# Target density of K2S3 (Cmc2_1) and the corresponding share of S replaced by Se

We require the share of S replaced by Se that brings the density of K2S3 (Cmc2_1) to 2.914 g/cm³ (tolerance 0.050 g/cm³). Runs were made with the unnamed plane-wave code at the PBEsol level. Calculations can only be run at the following settings: 0, 33.3, 50, 83.3 and 100 %.

The initial run was made at 83.3 % and gave 3.337 g/cm³.

That is too high. To establish the direction, a second run at 50 % was made, giving 2.887 g/cm³.

This meets the target of 2.914 g/cm³ within tolerance. The search is complete after two runs.